# The strain along [100] under uniaxial stress that gives NbWMo6 (Pmmm) a chosen volume per atom

At what strain along [100] under uniaxial stress does the volume per atom of NbWMo6 (Pmmm) come to 16.082 Å³, within a tolerance of 0.010 Å³? Calculations with PBE in VASP 6.6.1 are used to find out. For this question the available runs cover 0, +1.2, +2.4 and +3.6 % only.

The opening run is made at +2.4 % and comes out at 16.286 Å³. The value so far is too high, and since stretching a crystal usually gives it more volume, the next setting to try is +1.2 %, which gives 16.185 Å³. A linear estimate from the last two results puts the target near 0.0 %, so the next run is at 0 %, the closest setting available, and gives 16.088 Å³. The result lies within the allowed deviation from the target, so the search ends after three runs.